## Finding a crystal with a chosen formation energy among crystals that contain molybdenum

Among 10 crystals that contain molybdenum, we want one whose formation energy comes to -0.49 eV/atom, within 0.10 eV/atom. The calculations use PBE in GPAW 26.7.0, one candidate at a time. From earlier calculations we already know the mean nearest-neighbour distance of each candidate. Here they are:

| candidate | structure | mean nearest-neighbour distance (Å) |
|---|---|---|
| TiNi2Pt2Mo | C2/m | 2.6369 |
| Ba2TiMoO6 | Fm-3m | 2.1870 |
| MoSnPbO6 | P312 | 2.0274 |
| Zr2HfMoO8 | P-4m2 | 2.0952 |
| Re2MoO9 | I4/mmm | 1.8765 |
| HfMoN2 | P4/mmm | 2.2172 |
| TiNb2MoN4 | P-3m1 | 2.1824 |
| MoGe2 | I4/mmm | 2.6929 |
| WMo3 | Cmme | 2.7372 |
| TiMoN | P3m1 | 2.0875 |

Earlier results tell us something useful about crystals that contain molybdenum: when the mean nearest-neighbour distance is larger, the formation energy is mostly higher as well. This guides which candidate we pick. First we calculate Zr2HfMoO8 and get a formation energy of -2.94 eV/atom. Too low. So we look for a larger mean nearest-neighbour distance and choose WMo3, at 2.7372 Å. Its result is 0.00 eV/atom. A linear estimate based on the last two results points to a mean nearest-neighbour distance of about 2.6302 Å. We pick TiNi2Pt2Mo, whose mean nearest-neighbour distance of 2.6369 Å is nearest among the remaining crystals, and get -0.44 eV/atom. This crystal meets the target of -0.49 eV/atom, so no more candidates need to be checked. In total the search took three runs.